We want the biaxial strain in its plane at which Mo2SeS3 (single layer) has a film height of 3.258 Å, to within 0.005 Å. To find it we run PET-OMat-S in UPET at several settings. Calculations can be done at -2.4, -1.2, 0, +1.2 and +2.4 %, and at no other setting.

At +2.4 % the result is 3.235 Å. The first run sat at one end of the available range and came out too low, so only settings on one side remain. The next run uses 0 % and gives 3.286 Å.

A linear estimate from the last two runs points to about +1.3 %. We run at the closest available setting, +1.2 %, and get 3.260 Å. The result lies within the tolerance, and we stop the search at this point.

To keep the record complete, every run described above appears in the table below, earliest first.

```
strain (%)	height (Å)
2.4	3.235
0	3.286
1.2	3.260
```